The problem is to find which of 10 crystals of space group P3m1 that contain sulfur has a maximum zone-centre phonon frequency without LO shift of 461 cm⁻¹, within 5 cm⁻¹. The maximum zone-centre phonon frequency without LO shift is calculated with Stillinger-Weber in LAMMPS, for one candidate at a time. Earlier calculations provide the bulk modulus for every candidate. These values are collected below.

```
candidate,bulk modulus (GPa)
Hg6Te3Se2S,48.05
Zn4TeS3,107.04
ZnCd2S3,73.56
Zn3HgS4,82.62
Cd4TeSe2S,50.91
Zn3CdSe2S2,73.89
Cd6TeSe2S3,54.83
Zn4Cd4SeS7,75.20
Cd3HgTe3S,46.53
Zn5CdSeS5,81.05
```

Earlier results for crystals of space group P3m1 that contain sulfur show that those with a higher bulk modulus mostly have a higher maximum zone-centre phonon frequency without LO shift as well. This guides the choice of the next candidate.

Starting with Hg6Te3Se2S, we obtain 321 cm⁻¹. Since the value is too low, the next candidate should have a higher bulk modulus. We choose Zn3HgS4 (82.62 GPa), which gives 460 cm⁻¹. The value is within the tolerance of the target, and this crystal is the one sought.